Pressure needed to reach a target electronic permittivity in LiInO2 (I4_1/amd)

For LiInO2 (I4_1/amd), the question is which pressure gives an electronic permittivity of 4.32, within 0.01. Calculations with PBEsol, run in VASP, are used to answer it. Calculations are available only at the following settings: 0, 5, 10 and 20 GPa.

A first calculation at 0 GPa yields 4.41. The search began at one boundary of the settings, where the value proved too high. Moving to the only side left, it tries 10 GPa and finds 4.36. From the last two runs, a linear estimate places the target at roughly 18.0 GPa. The next run is at 20 GPa, the closest available setting, and yields 4.31. The value is within the tolerance, which completes the search after three runs.